Ni6Cu2PdSn3 (P-3m1): adjusting biaxial strain in the (0001) plane to reach a required volume per atom

At which biaxial strain in the (0001) plane does the volume per atom of Ni6Cu2PdSn3 (P-3m1) reach 12.84 Å³, within 0.03 Å³? This is answered by calculations with PBEsol in the unnamed code. Runs can be carried out at -4.5, -3, -1.5 and 0 %, and at no other setting.

A first calculation at 0 % gives 13.08 Å³. So far the value is too high. It is known that stretching a crystal usually gives it more volume. The search therefore moves to -3 %, with the result 12.62 Å³. A straight line through the last two runs reaches the target at about -1.6 %. The nearest available setting is -1.5 %, which gives 12.84 Å³. This agrees with the target of 12.84 Å³ to within the tolerance, which ends the search after three runs.

The table that follows summarizes every run above, ordered as performed.

| strain (%) | volume per atom (Å³) |
|---|---|
| 0 | 13.08 |
| -3 | 12.62 |
| -1.5 | 12.84 |